Screening films that contain potassium for ionisation energy

Which of 10 films that contain potassium has an ionisation energy of 4.170 eV, to within 0.070 eV? The ionisation energy is obtained candidate by candidate from PBE calculations in SIESTA 5.4.2. The crystal structures were relaxed beforehand with PBEsol.

The table below lists the band gap of each candidate, taken from earlier calculations.

```
candidate,crystal structure,film,band gap (eV)
KNa2SbS4(001),I-42m,11.7 Å,2.2
K2BiSbTe4(010),C2/m,11.2 Å,0.9
K5Br2Cl3(100),Immm,6.7 Å,4.3
KSbO3(11-20),R-3,5.4 Å,2.5
KAgSiO3(001),C2/c,5.0 Å,2.7
KLaHf2O6(100),I-42m,8.5 Å,3.6
KMo3Te3(0001),P6_3/m,9.1 Å,0.2
KClO4(001),Pnma,3.6 Å,5.9
CsKMnH6(110),F-43m,6.0 Å,2.5
K4ZnP2(11-20),R-3m,5.6 Å,1.0
```

In earlier work on films that contain potassium, crystals with a larger band gap were mostly found to have a higher ionisation energy. The search uses this tendency to select candidates.

1. Calculated first, KAgSiO3(001) has an ionisation energy of 4.254 eV.
2. A result above the target calls for a crystal with a smaller band gap. The next candidate, KSbO3(11-20) (2.5 eV), gives 5.915 eV.
3. With KSbO3(11-20), the result moves away from the target, which shows that the band gap is not all that counts. The search is continued. Since the result is too high, KMo3Te3(0001) is chosen next for its smaller band gap (0.2 eV). Its calculation yields 4.175 eV.

This crystal thus meets the target of 4.170 eV within the tolerance and ends the search after three runs.